At which biaxial strain in the (001) plane does the static permittivity of SiO2 (rutile) reach 10.9, within 0.1? This is answered here by calculations with PBE in Quantum ESPRESSO 7.5. For reference, the available settings are -1.5, -1, -0.5 and 0 %, and no others.

The first run, at 0 %, gives 11.9. A value above the target at the outermost setting leaves settings on one side only. The next, -1 %, yields 11.2.

A linear estimate from the last two runs puts the target near -1.43 %. The closest setting that can be used is -1.5 %, and it gives 10.9. This falls within the tolerance, so the search is complete.